### Which of the crystals of three elements has the wanted minimum direct gap

Target: a minimum direct gap of 0.9 eV, within 0.1 eV. Candidates: 10 crystals of three elements. Each is calculated in turn with LDA in CP2K 2026.2. The crystal structures come from an earlier relaxation with HSE06.

For every candidate, the mean atomic mass is already known. It is listed below.

| candidate | structure | mean atomic mass (u) |
|---|---|---|
| Ga2In3P5 | I-4m2 | 64 |
| HC2N3 | Cmc2_1 | 11 |
| ScInO3 | Pmn2_1 | 42 |
| Zn2HgS3 | P1 | 71 |
| Mg6Te5Se | C2/m | 72 |
| YScO3 | Pmn2_1 | 36 |
| CdSiP2 | I-42d | 51 |
| Ga4InP5 | R3m | 55 |
| MgHgTe2 | I-42d | 120 |
| ZrZnN2 | P3m1 | 46 |

For crystals of three elements, earlier results indicate that the minimum direct gap is mostly smaller where the mean atomic mass is higher. The search uses this to decide which candidate to try.

ScInO3 is calculated first. It gives 2.4 eV.

That is too high. So the next candidate has a higher mean atomic mass: Mg6Te5Se, with 72 u. It gives 0.2 eV.

The last two results, joined by a straight line, point to a mean atomic mass of about 62 u. Ga2In3P5, at 64 u, is the closest left. It gives 0.6 eV.

A straight line through the last two points meets the target near a mean atomic mass of 58 u. Among those left, Ga4InP5 is nearest with 55 u. Its result is 0.8 eV.

This is the crystal searched for. The search ends.